The aim is to find the strain along [001] under uniaxial stress at which the volume per atom of LiI (rock salt) equals 25.463 Å³ to within 0.030 Å³. I use PBEsol calculations carried out with Quantum ESPRESSO. Only the settings -2, -1, 0, +1 and +2 % could be computed, so the answer has to be chosen from among them.

At 0 %, the first calculation yields 25.680 Å³. At this point my result was too high. It is known that stretching a crystal usually gives it more volume, so the next setting I chose was −1 %, and it yielded 25.542 Å³. Following a straight line through the last two runs, the target should lie near −1.6 %. The nearest available setting, −2 %, gives 25.408 Å³. The search ended without a match. Between the adjacent settings −2 % and −1 %, the result passes through 25.463 Å³, but neither run falls within the tolerance. Of the two, −2 % comes closest with 25.408 Å³. Interpolating linearly, I estimate that the target corresponds to about −1.6 %.